The aim is the pressure at which the band gap of ZnTe (P6_3mc) comes to 2.33 eV, within 0.02 eV. The runs use GLLB-SC in GPAW. Structures come from a prior relaxation with HSE06. The accessible settings are limited to 0, 1, 2 and 4 GPa.

The search starts at 2 GPa, which gives 2.11 eV. The value lies below the target. With one point the direction is unknown, so a second run follows at 4 GPa, giving 2.32 eV. This is within the tolerance, so the search ends.